At which share of Se replaced by S does the mean nearest-neighbour distance of CdSe (zinc blende) come to 2.5667 Å? The answer is found by calculations with PBEsol in GPAW. A deviation of up to 0.0060 Å is accepted. The available settings are limited to 0, 25, 50, 75 and 100 %.

The first run is at 100 %. It gives 2.5189 Å. The first run used the setting at one end of the range, and its value is too low. Only settings on one side of it remain. The next run uses 75 %. It gives 2.5366 Å. Fitting a straight line to the last two runs gives an estimate of 32 %. The run is made at 25 %, the nearest available setting. The result is 2.5698 Å. The target of 2.5667 Å is met at 25 %, with 2.5698 Å.